### Locating a target mean nearest-neighbour distance among crystals of space group Fm-3m

Among 14 crystals of space group Fm-3m, one with a mean nearest-neighbour distance of 2.061 Å, within 0.030 Å, is sought. The mean nearest-neighbour distance is calculated for one candidate after another with SevenNet-0 in SevenNet. Values of the mean atomic mass are known for all candidates and are summarised below.

```
candidate  mean atomic mass (u)
TiSnH6                    21.58
CoPt7                    178.06
Ba2CoReO6                 61.58
Ba2NbAlO6                 49.05
Ca6HfO8                   36.46
Cs2ScInF6                 53.96
GdB12                     22.07
BaCaZr2O6                 45.59
K2LiAlF6                  22.61
BaSrTi2O6                 41.67
Tl3BiF6                   93.61
Ca6SnPbO2                 59.84
K2NiAgF6                  35.87
La2AlRuO6                 50.19
```

Among crystals of space group Fm-3m, a larger mean nearest-neighbour distance is mostly seen where the mean atomic mass is higher, according to earlier results. This guides the selection.

A mean nearest-neighbour distance of 1.792 Å is obtained for the first candidate, TiSnH6. Too low a value is obtained, so the search moves to a higher mean atomic mass. For Ba2CoReO6, with 61.58 u, the result is 2.148 Å. From a linear estimate through the last two results, the target corresponds to a mean atomic mass of about 51.80 u. The closest remaining candidate is La2AlRuO6, with 50.19 u, which yields 2.071 Å. This crystal matches the target of 2.061 Å, and the search is stopped.